# Finding a suitable ionisation energy among films with (0001) faces

The aim is to find, among 11 films with (0001) faces, a crystal with an ionisation energy of 2.756 eV, allowing 0.200 eV. Calculations with HSE06@PBE in GPAW 26.7.0 are done for one candidate after another. The structures used here had previously been relaxed with PBEsol.

Each candidate's band gap is known from earlier calculations. These values are shown below.

| candidate | crystal structure | film | band gap (eV) |
|---|---|---|---|
| Si3Cl(0001) | – | 10 Å, H-capped, Cl at the surface | 1.354 |
| YOF(0001) | R-3m | 18.8 Å | 6.380 |
| SiO2(0001) | – | 9 Å, O at the surface | 5.638 |
| GeO2(0001) | P3_121 | 5.7 Å | 3.846 |
| Lu2O3(0001) | P-3m1 | 17.2 Å | 5.635 |
| In2O3(0001) | – | 10 Å, In at the surface | 2.812 |
| CaMg2Sb2(0001) | – | 8 Å, Mg at the surface | 2.260 |
| K3Sb(0001) | P6_3/mmc | 10.7 Å | 1.032 |
| SnO2(0001) | P3_121 | 12.5 Å | 3.134 |
| Si15P2N18(0001) | – | 7 Å, P at the surface | 2.809 |
| CO2(0001) | – | 8 Å, O at the surface | 7.586 |

Earlier results give a useful pointer here: among films with (0001) faces, those with a larger band gap tend, in most cases, to have a higher ionisation energy as well. A first calculation on Si15P2N18(0001) yields 6.715 eV. Being above the target, this result leads us to K3Sb(0001), which has a smaller band gap of 1.032 eV. The calculation returns 2.724 eV. This crystal is therefore the one being looked for, and the search stops.